### Target estimated Vickers hardness: a search over crystals that contain indium

The aim is to find, among 13 crystals that contain indium, one with an estimated Vickers hardness of 3.83 GPa ± 0.10 GPa. Candidates are calculated one by one with PET-OMat-S in UPET.

The formation energy of each candidate is known from earlier calculations:

| candidate | structure | formation energy (eV/atom) |
|---|---|---|
| Ga2In2Sb3As | Cm | -0.15 |
| InBAsP | Pmm2 | 0.13 |
| InAs | wurtzite | -0.23 |
| InB3P4 | P-4m2 | -0.13 |
| AlIn3B2Sb3P3 | P31m | 0.00 |
| AlGa2In3Sb6 | P31m | -0.11 |
| Al2InAsP2 | P3m1 | -0.42 |
| In3Sb2P | P3m1 | -0.11 |
| AlGa4In3As8 | Pm | -0.30 |
| AlGaInP3 | P3m1 | -0.39 |
| In2BSb2As | I-4m2 | 0.18 |
| Al3GaInP5 | R3m | -0.49 |
| GaIn4Sb2As3 | Cm | -0.19 |

Earlier results for crystals that contain indium show that those with a higher formation energy mostly have a lower estimated Vickers hardness. This guides the choice. The first candidate is AlGa2In3Sb6. Its estimated Vickers hardness comes out at 3.21 GPa. The value is below the target, so we pick a lower formation energy. GaIn4Sb2As3 has -0.19 eV/atom and gives 3.58 GPa. From a straight line through the last two points, the target lies near a formation energy of -0.24 eV/atom. We take InAs, at -0.23 eV/atom, and get 3.76 GPa. This is the crystal sought. The search ends after three runs.